Finding the thickness of a hydrogen-capped film with (0001) faces that gives Si (P6_3/mmc) the wanted minimum direct gap

This page tracks a search: what thickness of a hydrogen-capped film with (0001) faces brings the minimum direct gap of Si (P6_3/mmc) to 1.06 eV, to within 0.01 eV? The calculations use PBEsol in Quantum ESPRESSO 7.5. A relaxation with PBE provides the crystal structures for these calculations. The workflow accepts only 9.5, 12.7, 15.9 and 19.1 Å as settings, so the answer has to come from this list.

Our first run uses 12.7 Å and returns 1.19 eV. Since the value is too high and one point gives no direction, we add a run at 9.5 Å, which yields 1.32 eV.

We move away from the target, so the next run goes the other way, to 19.1 Å, and yields 1.06 eV. That is close enough to the target of 1.06 eV, and the search ends.

For reference, the next table shows each run from this page in the order in which it was made.

| thickness (Å) | minimum direct gap (eV) |
|---|---|
| 12.7 | 1.19 |
| 9.5 | 1.32 |
| 19.1 | 1.06 |